For TaNbAsP (Imm2), at which biaxial strain in the (010) plane does the volume per atom come to 16.477 Å³ within 0.050 Å³? This is settled by PBEsol calculations in VASP 6.6.1. Worth bearing in mind that runs are limited to -3, -1.5, 0, +1.5 and +3 %.

Starting at 0 %, the result is 16.311 Å³.

Current result too low. Physically, stretching a crystal usually gives it more volume. That points towards +1.5 %, which returns 16.571 Å³. No setting hits the target. 0 % and +1.5 % are neighbours and 16.477 Å³ lies between their results, but neither is within the tolerance. Closest is +1.5 % at 16.571 Å³. A straight line between the two reaches 16.477 Å³ at about +1.0 %.